**Finding the thickness of a film with (110) faces that gives InP (zinc blende) the wanted band gap**

So here's the problem: for InP (zinc blende), what thickness of a film with (110) faces gives a band gap of 1.68 eV, to within 0.04 eV? We'll work it out with HSE06@PBE calculations in GPAW 26.7.0. Just so it's clear, the relaxation of the structures was done earlier, with PBEsol. The set of possible runs is limited to 4.2, 8.3, 12.5 and 16.6 Å.

Our first setting is 8.3 Å, and it gives 1.93 eV. That's too high, but one run doesn't tell us which way to go, so we try 16.6 Å next. It gives 1.66 eV. This is close enough to the target of 1.68 eV, and we can stop.